The biaxial strain in its plane is varied until the calculated ionisation energy of Ge2TeSe (single layer) comes within 0.010 eV of 4.483 eV. All runs use HSE06@PBE in GPAW 26.7.0. Structural relaxation preceded these calculations and was performed with r2SCAN+rVV10. The admissible settings for a run are limited to 0, +0.5, +1 and +2 %.

A first calculation at 0 % gives a value of 4.333 eV. The value from the first run was too low, and that run already used an extreme setting. So the search can only go one way. +1 % comes next and gives 4.487 eV. This satisfies the tolerance. In total the search comprised two runs. By interpolation between the calculated points, the setting for exactly 4.483 eV is about +0.974 %.